The question is which of 12 crystals that contain tin has a maximum zone-centre phonon frequency without LO shift of 259.48 cm⁻¹, within 10.00 cm⁻¹. I calculate the maximum zone-centre phonon frequency without LO shift for one candidate at a time with PET-OMat-S in UPET.

The table below lists the mean nearest-neighbour distance of each candidate, taken from earlier calculations.

| candidate | structure | mean nearest-neighbour distance (Å) |
|---|---|---|
| Cu2AuSn | Amm2 | 2.705 |
| Sn3TeSe2 | I4/mmm | 3.018 |
| Ni3Sn2Bi2 | Cm | 2.654 |
| Ni2AuSn | P4/mmm | 2.707 |
| SnC | wurtzite | 2.197 |
| Fe3Sn | Cu3Au type | 2.688 |
| IrSn2 | fluorite | 2.785 |
| Ge3Sn | C2/m | 2.553 |
| Sn7C | P-43m | 2.519 |
| Si5Sn | P31m | 2.399 |
| ZrSnS4 | P-4m2 | 2.527 |
| CuAuPt4Sn2 | Amm2 | 2.780 |

I guide the choice by a trend seen in earlier results for crystals that contain tin: those with a larger mean nearest-neighbour distance mostly have a lower maximum zone-centre phonon frequency without LO shift. I begin with Ni3Sn2Bi2 and obtain a maximum zone-centre phonon frequency without LO shift of 205.52 cm⁻¹. The last value is too low. I continue with ZrSnS4, whose mean nearest-neighbour distance of 2.527 Å is smaller, and get 317.12 cm⁻¹. The linear estimate points to a mean nearest-neighbour distance of about 2.593 Å. I take Ge3Sn, whose mean nearest-neighbour distance of 2.553 Å is nearest among the remaining ones, and get 259.32 cm⁻¹. The result is close enough to 259.48 cm⁻¹, so this crystal is my answer.